Calculations with PBE+rVV10L in VASP are carried out on 11 crystals that contain zirconium, one at a time, to find one with a density of states near the Fermi level of 0.62 states/eV per atom, within 0.01 states/eV per atom. The crystal structures used in these calculations had previously been relaxed with PBEsol. The known values of mean atomic mass for the candidates are given below.

```json
[
  {"candidate": "Sr2ZrRuO6", "structure": "P4/mmm", "mean atomic mass (u)": 46},
  {"candidate": "ZrHfCo4Si4", "structure": "C2/m", "mean atomic mass (u)": 62},
  {"candidate": "Zr2Cr2ReW", "structure": "C2/m", "mean atomic mass (u)": 109},
  {"candidate": "ZrTi2TaSi4", "structure": "Pmmm", "mean atomic mass (u)": 60},
  {"candidate": "ZrTiSi4", "structure": "F222", "mean atomic mass (u)": 42},
  {"candidate": "Zr2Nb2ReW", "structure": "C2/m", "mean atomic mass (u)": 123},
  {"candidate": "Zr2Ta2ReW", "structure": "C2/m", "mean atomic mass (u)": 152},
  {"candidate": "ZrCuSiP", "structure": "P4/nmm", "mean atomic mass (u)": 53},
  {"candidate": "ZrHfSi2", "structure": "P2_1/m", "mean atomic mass (u)": 81},
  {"candidate": "Zr3MoN4", "structure": "Cmmm", "mean atomic mass (u)": 53},
  {"candidate": "ZrTaNb2N4", "structure": "R-3m", "mean atomic mass (u)": 64}
]
```

The selection of candidates is guided by earlier results for crystals that contain zirconium, in which a higher mean atomic mass mostly goes with a higher density of states near the Fermi level.

The first candidate is Zr3MoN4, whose density of states near the Fermi level comes out as 0.32 states/eV per atom.

Being below the target, this result points to a crystal with a higher mean atomic mass. Zr2Nb2ReW, whose mean atomic mass is 123 u, gives 0.62 states/eV per atom.

With this result the search is complete after two runs. The crystal matches 0.62 states/eV per atom within the tolerance.